For GaAs (zinc blende), the biaxial strain in the (001) plane is varied until the band gap comes within 0.03 eV of 0.96 eV. All runs use r2SCAN in the unnamed code. The choice of setting is limited to -1.5, 0, +1.5 and +3 %.

The first run, at -1.5 %, gives 1.04 eV. The search began at the end of the range. That first value was too high. So the remaining settings all lie on one side. Next comes +1.5 %, which gives 0.72 eV. The results at -1.5 % and +1.5 % bracket the target. 0 % lies between them and is tried next. The result is 0.96 eV. This is within the tolerance of the target. The search ends.